The question is which of 10 crystals of space group I4mm reaches a band gap of 1.92 eV within 0.10 eV. Each candidate gets its own HSE06 calculation in VASP. The crystal structures were relaxed beforehand with PBE, not with the method used here. The mean atomic mass is already known for every candidate and is listed below.

```
candidate  mean atomic mass (u)
Sn5Te3SeS                108.74
PbSbBrO2                  88.17
Pb5Te3SeS                152.98
BaSrTi2O6                 41.67
Ge5Te3SeS                 85.70
YScInN3                   48.45
K2OsBrF5                  49.26
K2OsBrCl5                 58.40
BaTi2SnO6                 44.78
TiWO5                     44.53
```

The choice is guided by earlier results for crystals of space group I4mm, where a higher mean atomic mass has mostly come with a smaller band gap.

The first run, on Ge5Te3SeS, gives 0.59 eV.

The result is too low. Next is TiWO5, whose mean atomic mass is lower at 44.53 u, and it gives 1.88 eV.

I stopped here, since this crystal fits the target of 1.92 eV.